## A target effective electron mass among crystals of space group Cm

We're looking among 12 crystals of space group Cm for one with an effective electron mass of 0.410 mₑ, give or take 0.010 mₑ. Each candidate is calculated with r2SCAN in VASP 6.6.1, one after the other. We took the structures as relaxed with PBE and then ran the calculations on them. Earlier calculations give us the minimum direct gap for each candidate. They are collected here:

```
candidate    minimum direct gap (eV)
YAl2In3N6                       1.29
Y2SiGeO7                        4.99
Al4Ga4P7N                       0.55
In2GeSnO7                       2.20
MgZn2Cd3O6                      0.73
Lu3GaO6                         3.54
La2LuY3O9                       4.25
LuTa2BiSe8                      0.95
GaIn3P4                         0.88
Sn2Pb3SeS4                      0.30
ScGaN2                          3.22
Ge2Sn2Te3Se                     0.59
```

Earlier results for crystals of space group Cm show that those with a larger minimum direct gap mostly have a larger effective electron mass. That gives us a way to choose the next candidate.

The first candidate is In2GeSnO7, which gives 0.240 mₑ. Since that's too low, we look for a larger minimum direct gap. For ScGaN2 the minimum direct gap is 3.22 eV, and the result is 0.358 mₑ. The linear estimate says a minimum direct gap of about 3.67 eV. The best match left is Lu3GaO6, with 3.54 eV, and it comes out at 0.420 mₑ. Since the result is within the tolerance of the target value, this is the crystal we wanted.